Using PBE+D3(BJ) in the unnamed code, we look for the biaxial strain in the (010) plane that brings the density of TaWMo2S8 (Imm2) to 6.13 g/cm³, allowing a tolerance of 0.02 g/cm³. No settings other than 0, +1.2, +2.4 and +3.6 % were considered in the runs.

The first run, at 0 %, gives 6.38 g/cm³.

The current value is too high, and the physics offers a clear guide here: stretching a crystal usually lowers its density. Following this, the search turns to +2.4 %, where the value is 6.12 g/cm³.

This meets the target of 6.13 g/cm³ within the tolerance, which concludes the search after two runs.